Of 8 crystals that contain nitrogen, one with a shear modulus of 154.36 GPa, within 5.00 GPa, is sought. Each candidate is calculated in turn with MACE-MPA-0 in MACE.

Formation energy of the candidates, from earlier calculations:

```
candidate    structure  formation energy (eV/atom)
BaLi4N2       I4_1/amd                      -0.403
LuZrN2            R-3m                      -1.872
Ti2V2CN             Pm                      -0.878
Si2PbN4          I-42d                      -0.324
AlGa2As2N           Pm                      -0.306
Al2In3As3N2         Cm                      -0.296
Ti3CrW2N6          P-6                      -0.813
Zr3NbC2N2         R-3m                      -1.260
```

In earlier results for crystals that contain nitrogen, the shear modulus is mostly lower where the formation energy is higher. This is used to select among the candidates. First, Si2PbN4. Result: 55.36 GPa. Too low, so a crystal with a lower formation energy is next: Zr3NbC2N2, with formation energy -1.260 eV/atom. It gives 156.89 GPa. This meets the target of 154.36 GPa, so the search ends with this crystal.